For CaSn3 (Cu3Au type), the strain along [110] under uniaxial stress is sought at which the uniaxial stress comes to 0.850 GPa within 0.200 GPa. The runs use PBEsol in VASP. Calculations are available only at the following settings: -2, -1, +1 and +2 %.

At −1 %, the first run yields −0.822 GPa. The value so far is too low. Since more stretching needs more tensile stress, the next run uses +1 %, which gives 0.741 GPa. With this value inside the tolerance, the search is complete after two runs.